The mean nearest-neighbour distance of TiMoN2 (P-6) depends on the share of Mo replaced by Cr. Target: 1.9594 Å, tolerance 0.0020 Å. Each run is a PBEsol calculation in VASP 6.6.1. Results can be obtained only for 0, 33.3, 66.7 and 100 %.

The first run is at 66.7 %. It gives 1.9734 Å.

Above target. We try 0 % to learn which way to move. It gives 1.9978 Å.

That step moved away from the target. A run on the other side, at 100 %, gives 1.9606 Å.

This falls within the tolerance, and the search is done.